**The strain along [111] under uniaxial stress at which SrCl2 (fluorite) reaches a target mean nearest-neighbour distance**

The aim is to find the strain along [111] under uniaxial stress that brings the mean nearest-neighbour distance of SrCl2 (fluorite) to 2.932 Å within 0.004 Å. We calculate this with PBEsol in Quantum ESPRESSO 7.5. We compute this quantity only at -4.5, -3, -1.5 and 0 %.

We start at 0 % and obtain 2.989 Å. With the current value too high, we turn to -3 %, because stretching a crystal usually moves its atoms apart. This run yields 2.933 Å. With this value inside the tolerance around the target of 2.932 Å, the search concludes.